Among 12 crystals that contain gallium, we look for one with a minimum direct gap of 4.368 eV, within 0.200 eV. The minimum direct gap is calculated for one candidate at a time with mBJ in VASP. The crystal structures used here had been relaxed beforehand with a different method, PBEsol.

We already know the mean atomic mass of all candidates. The table lists it.

| candidate | structure | mean atomic mass (u) |
|---|---|---|
| GaBAs2 | R3m | 57.59 |
| AlGaIn3Sb5 | Cm | 105.00 |
| Sc2AlGaO6 | P-6m2 | 28.26 |
| Al2GaInN4 | P3m1 | 36.82 |
| Y2AlGaO6 | P-6m2 | 37.05 |
| GaIn3O6 | Pm | 51.02 |
| GaPN2O | Cm | 28.94 |
| Al4GaBN6 | P3m1 | 22.71 |
| Ga3InO6 | R-3 | 42.00 |
| SrGa2O4 | Cc | 41.58 |
| Ga3AsP2 | I-4m2 | 57.67 |
| GaCd2AgO4 | P2/m | 58.30 |

Earlier results for crystals that contain gallium show that those with a higher mean atomic mass mostly have a smaller minimum direct gap. This trend guides the choice among the candidates.

Starting with GaCd2AgO4, we find a minimum direct gap of 0.633 eV.

Since the value falls short, the search moves to Al4GaBN6, whose mean atomic mass of 22.71 u is lower. It gives 4.477 eV.

The target of 4.368 eV has now been reached closely enough, and this crystal ends the search after two runs.